The target was a density of 7.208 g/cm³, within 0.400 g/cm³, and the candidates were 16 crystals of three elements. I calculated them one at a time with PBEsol in VASP.

I already had the mean atomic mass for all candidates:

```json
[
  {"candidate": "LiAgTe", "structure": "P4/nmm", "mean atomic mass (u)": 80.80},
  {"candidate": "CoCuPt", "structure": "half-Heusler", "mean atomic mass (u)": 105.85},
  {"candidate": "Al3In2N5", "structure": "R3m", "mean atomic mass (u)": 38.06},
  {"candidate": "Ca2AsP5", "structure": "Cm", "mean atomic mass (u)": 38.74},
  {"candidate": "CaAuAs", "structure": "P6_3/mmc", "mean atomic mass (u)": 103.99},
  {"candidate": "Al2AsP", "structure": "Ima2", "mean atomic mass (u)": 39.96},
  {"candidate": "TiSnO3", "structure": "cubic perovskite", "mean atomic mass (u)": 42.91},
  {"candidate": "Al5As2P3", "structure": "I-4m2", "mean atomic mass (u)": 37.77},
  {"candidate": "Zr3HfSe8", "structure": "Cmmm", "mean atomic mass (u)": 90.33},
  {"candidate": "LuRu3B2", "structure": "P6/mmm", "mean atomic mass (u)": 83.30},
  {"candidate": "CeNi2As2", "structure": "I4/mmm", "mean atomic mass (u)": 81.47},
  {"candidate": "Co2RhIr", "structure": "Cm", "mean atomic mass (u)": 103.25},
  {"candidate": "Hg5Se4S", "structure": "I-4m2", "mean atomic mass (u)": 135.09},
  {"candidate": "Ni3PtGe4", "structure": "P4/mmm", "mean atomic mass (u)": 82.71},
  {"candidate": "Mn3ZnC", "structure": "Pm-3m", "mean atomic mass (u)": 48.44},
  {"candidate": "Mg3Zr2O7", "structure": "I4/mmm", "mean atomic mass (u)": 30.61}
]
```

I relied on a trend seen in earlier results for crystals of three elements: a higher mean atomic mass mostly came with a higher density.

I started with TiSnO3, which gave 6.000 g/cm³. That was too low, so I took a crystal with a higher mean atomic mass next: Mn3ZnC, with a mean atomic mass of 48.44 u. It gave 7.380 g/cm³. Since that was close enough to 7.208 g/cm³, this crystal was the one sought.